For 9 crystals that contain tin, the minimum direct gap is calculated with rev-vdW-DF2 in VASP 6.6.1, candidate by candidate, until one reaches 1.12 eV within 0.05 eV.

For each candidate, the volume per atom is already known from earlier calculations:

```
candidate    structure  volume per atom (Å³)
HgSnSe2            R3m                30.680
Sn3Pb5TeSe7         Pm                29.307
GeSnO2            Pmm2                16.138
HfSn2SeS5         P3m1                23.251
ZnSn7O8             Cm                17.083
MgZn2SnO4           Cm                12.528
Mg4SnTeSe4         R3m                22.992
SnPb3O4             Pm                19.188
Mg2CdSn5Se8         Pm                27.716
```

Among crystals that contain tin, a larger volume per atom mostly goes with a smaller minimum direct gap, according to earlier results. This guides the choice of candidates.

1. The first candidate is Mg2CdSn5Se8, with a minimum direct gap of 0.72 eV.
2. To raise the result, the search moves to a smaller volume per atom, choosing Mg4SnTeSe4 (22.992 Å³). Its result is 1.38 eV.
3. Drawing a straight line through the last two results places the target near a volume per atom of 24.853 Å³. Next is HfSn2SeS5 (23.251 Å³), which gives 1.13 eV.

With this value inside the tolerance, the crystal is the one sought, and the workflow finishes after three runs.